Among 11 crystals of space group C2/c, we are looking for one with a band gap of 5.789 eV, within 0.100 eV. We compute the band gap for one crystal after another, using PBE+D3(BJ) in GPAW 26.7.0. The geometry of each crystal comes from an earlier relaxation with PBEsol. To guide the choice we have the mean atomic mass for all candidates, as listed here.

\begin{tabular}{lr}
\hline
candidate & mean atomic mass (u) \\
\hline
BiSbO4 & 65.8 \\
AgS & 70.0 \\
KAgSiO3 & 37.2 \\
SbO2 & 51.3 \\
Mg3Al2N4 & 20.3 \\
Na3Bi2 & 97.4 \\
NaSi & 25.5 \\
AgSe & 93.4 \\
SiO2 & 20.0 \\
LiSbS2 & 48.2 \\
KAgGeO3 & 44.6 \\
\hline
\end{tabular}

Earlier results for crystals of space group C2/c show that those with a higher mean atomic mass mostly have a smaller band gap, and we use this to guide the choice.

Our first choice is BiSbO4, and we get 2.797 eV. This is below the target. The next crystal is SiO2, whose mean atomic mass of 20.0 u is lower. It gives 5.746 eV. So this crystal is the one we wanted, and we are done.